For 11 single layers, the effective hole mass is calculated successively with rev-vdW-DF2 in VASP until one is found with a value of 3.6 mₑ, within 0.1 mₑ. Earlier calculations provide the minimum direct gap of each candidate, as listed in the following table.

| candidate | minimum direct gap (eV) |
|---|---|
| HfSe2 | 1.424 |
| ScGeBiTe4 | 0.919 |
| FeTe2C2N2 | 0.974 |
| W2Se3S | 1.635 |
| MgZnI4 | 2.263 |
| SnO2 | 3.154 |
| W2SeS3 | 1.794 |
| Mo2SeS3 | 1.668 |
| GaInS2 | 2.005 |
| WSe2 | 1.621 |
| SnPS3 | 1.862 |

For single layers, the minimum direct gap and the effective hole mass have been found to rise together in most cases, which informs the selection of the next candidate.

The search begins with WSe2, for which the calculation gives 0.5 mₑ.

This result is too low, so a crystal with a larger minimum direct gap is taken next: MgZnI4, whose minimum direct gap is 2.263 eV. It gives 0.5 mₑ.

The value lies below the target. The next candidate is therefore SnO2, with a larger minimum direct gap of 3.154 eV, and its calculation yields 3.6 mₑ.

With this value the search is complete, as this crystal meets the requirement.